# Tuning the minimum direct gap of SiO2 (P3_121) by thickness of a film with (0001) faces

At which thickness of a film with (0001) faces does SiO2 (P3_121) have a minimum direct gap of 5.747 eV? Tolerance 0.010 eV. Runs use HSE06@PBE in GPAW. Relaxation was done separately, with PBEsol. We can compute at 7.3, 9.1, 10.9 and 12.7 Å and at no other settings.

At 10.9 Å the value is 5.723 eV. Under the target. A second setting is needed, 9.1 Å. Result is 5.682 eV. Last step made it worse. Reversed to 12.7 Å. Value: 5.751 eV. The result is within the tolerance. The search is finished after three runs.

The runs above, listed in order:

```
thickness (Å)  minimum direct gap (eV)
10.9                             5.723
9.1                              5.682
12.7                             5.751
```